This search varies the biaxial strain in the (001) plane for Al4SbAs2P (Pm). The target mean nearest-neighbour distance is 2.468 Å, within 0.002 Å. Each run is a calculation with PET-OMat-S in UPET. Runs are possible only at -3, -2, -1 and 0 %.

Start at -2 %. The run gives 2.449 Å. Result so far: too low. From physics, stretching a crystal usually moves its atoms apart. The search therefore continues with 0 %, which gives 2.468 Å. This is within the tolerance. The search ends.